In search of the right biaxial strain in the (100) plane: the band gap of Sr2HfTiO6 (Amm2)

At which biaxial strain in the (100) plane does the band gap of Sr2HfTiO6 (Amm2) come to 2.3 eV, within 0.1 eV? I tried to answer this with PBE calculations in the unnamed plane-wave code. I could only run the calculations at -3, -1.5, 0, +1.5 and +3 %, so the answer has to come from those settings.

My first run, at 0 %, gives 2.9 eV.
The value is above the target. With only one point I cannot yet tell the direction, so my second run is at +1.5 %, giving 3.0 eV.
Since that went the wrong way, I switched to -1.5 % on the other side, which gives 2.7 eV.
Right direction, not far enough. The next run, at -3 %, gives 2.4 eV.
Since this is within the tolerance, there was no need for another run.